The target is a mean nearest-neighbour distance of 2.477 Å for AlIn4P5 (Cm), within 0.001 Å. We calculate with PET-MAD-S 1.6 in UPET to locate the strain along [010] under uniaxial stress that gives it. Runs are available at -2.25, -1.5, -0.75 and 0 % and at no other setting.

The first run, at 0 %, gives 2.479 Å.

The value so far is too high. Since stretching a crystal usually moves its atoms apart, the search moves to −0.75 %, which gives 2.477 Å.

This is within the tolerance, so the search ends.